# Search over pressure for a target basal-plane product of resistivity and mean free path of NbSiAs (P4/nmm)

At which pressure does the basal-plane product of resistivity and mean free path of NbSiAs (P4/nmm) come to 42.3 ×10⁻¹⁶ Ω m², within 0.2 ×10⁻¹⁶ Ω m²? Runs with PBEsol in the unnamed code were made to find out. Runs were possible only at the following settings: 0, 2, 4 and 6 GPa.

The run at 0 GPa came first and gave 44.6 ×10⁻¹⁶ Ω m².

With the first run already at the end of the available settings and its result too high, only one side was left to search. The run at 2 GPa followed and gave 42.3 ×10⁻¹⁶ Ω m². This was close enough to 42.3 ×10⁻¹⁶ Ω m², and the search was closed after two runs.